In this example we search for a value of the pressure. At that value, the mean nearest-neighbour distance of PbS (Cmcm) should be 2.6774 Å, give or take 0.0020 Å. We use r2SCAN+rVV10 in VASP 6.6.1 for every run. Only the following settings can be chosen for a run: 0, 2, 4, 6 and 8 GPa.

First we try 0 GPa. We obtain 2.6850 Å. The current value is too high. Here the physics helps, since pressure usually brings the atoms closer together. The next setting is therefore 2 GPa. It gives 2.6783 Å. This result is within the tolerance. No more runs are needed.